Goal of this workflow: among 13 crystals that contain carbon, find one whose elastic constant C11 is within 10.0 GPa of 89.9 GPa. The candidates are calculated one at a time in MACE at the MACE-MPA-0 level.

For reference, the candidates and their formation energies from earlier calculations are:

```
candidate	formation energy (eV/atom)
Ta2VSiC2 (I4mm)	-0.327
ScCo3C (Pm-3m)	-0.278
Si6GeSnC6 (R3m)	0.094
Zr5C2N3 (I4/mmm)	-1.426
ScNbC2 (R-3m)	-0.639
Ge3C (P-6m2)	0.512
AlCdNi6C2 (P4/mmm)	-0.114
Zr3C (P6_322)	-0.417
HfTaAlC (P-6m2)	-0.638
ZrNb2CN2 (P-3m1)	-1.092
Mn2FeSnC (P4/mmm)	-0.044
Hf3C2N (P-3m1)	-1.347
Ta4CN3 (P-3m1)	-0.905
```

Among crystals that contain carbon, a higher formation energy has mostly gone with a lower elastic constant C11 in earlier results, and the search uses this to choose candidates.

1. We start with Si6GeSnC6, which gives 281.5 GPa.
2. Too high, so we pick a candidate with a higher formation energy. Ge3C has 0.512 eV/atom and gives 88.9 GPa.

The result lies within the tolerance, which makes this crystal the answer.